## Which share of N replaced by P gives BN (zinc blende) the wanted density

The density of BN (zinc blende) is to be brought to 3.167 g/cm³ (tolerance 0.020 g/cm³) by varying the share of N replaced by P. Each run uses PBEsol in VASP. Runs can be set up at 0, 25, 50, 75 and 100 %. Intermediate settings are not possible.

Starting at 25 %, the result is 3.317 g/cm³. The value is above the target, and the direction is not yet known. Second run at 0 % gives 3.511 g/cm³. A straight line through the last two runs reaches the target at about 44 %. Nearest available setting 50 %: 3.212 g/cm³. The step was in the right direction but fell short. At 75 % the result is 3.108 g/cm³. 50 % and 75 % are adjacent settings. The target 3.167 g/cm³ lies between their results, but neither is within tolerance. Closest: 50 %, with 3.212 g/cm³. Linear interpolation between the two reaches the target at about 61 %.